# Target maximum zone-centre phonon frequency without LO shift for LaAlO3 (cubic perovskite): scan of strain along [111] under uniaxial stress

Which strain along [111] under uniaxial stress gives LaAlO3 (cubic perovskite) a maximum zone-centre phonon frequency without LO shift of 635 cm⁻¹ within 3 cm⁻¹? Runs with SevenNet-l3i5 in SevenNet 0.13.0 answer this. Of all settings, only -4.5, -3, -1.5 and 0 % can be used for runs.

Starting at −3 %, the result is 659 cm⁻¹. The result is too high, but a single run does not give the direction. At −1.5 %: 645 cm⁻¹. The last two runs, joined by a straight line, put the target near −0.4 %. At 0 %, the closest setting available: 630 cm⁻¹. Between −1.5 % and 0 % the result passes 635 cm⁻¹, but neither setting is close enough. Best available: 0 %, 630 cm⁻¹. Estimated crossing by linear interpolation: about −0.5 %.